Determination of the share of Mo replaced by Ta at which WMo (Ama2) attains a prescribed volume per atom

For WMo (Ama2), the share of Mo replaced by Ta is sought at which the volume per atom amounts to 16.3 Å³, with a tolerance of 0.1 Å³. Calculations with PBE in SIESTA serve to find it. The settings open to calculation are restricted to 0, 25, 50, 75 and 100 %.

At 50 %, the first run yields 16.9 Å³. The result lies above the target, and one run does not indicate the direction of change. A second run is therefore made at 100 %, giving 17.5 Å³. A straight line drawn through the last two points meets the target at about 0 %. The next run is carried out at the nearest available setting, 0 %, with the result 16.3 Å³. With this result the target of 16.3 Å³ is reached within the tolerance, and the search is ended.